Finding the right biaxial strain in the (10-10) plane for a target density in LuAl2GaO6 (R3)

My question here is simple: what biaxial strain in the (10-10) plane brings the density of LuAl2GaO6 (R3) to 6.52 g/cm³, give or take 0.01 g/cm³? To find out, I ran PBE calculations in VASP. The settings available to me were limited to -1.2, 0, +1.2 and +2.4 %.

At 0 %, the result is 6.42 g/cm³. So far the value was too low. It is well established that stretching a crystal usually lowers its density, so the next setting to try was −1.2 %, and it gave 6.52 g/cm³. This falls within the tolerance, and I stopped there.